## Finding the strain along [100] under uniaxial stress at which LiPN2 (I-42d) reaches a target volume per atom

At which strain along [100] under uniaxial stress does the volume per atom of LiPN2 (I-42d) reach 9.25 Å³, within 0.01 Å³? I answer this with PBEsol calculations in VASP. I can run calculations only at the following settings: -1, 0, +1 and +2 %.

Starting at 0 %, I get 9.30 Å³. So far the result is too high. Because stretching a crystal usually gives it more volume, the next run used -1 %. It gives 9.25 Å³. With 9.25 Å³ at -1 %, the target of 9.25 Å³ is met, using two runs in all.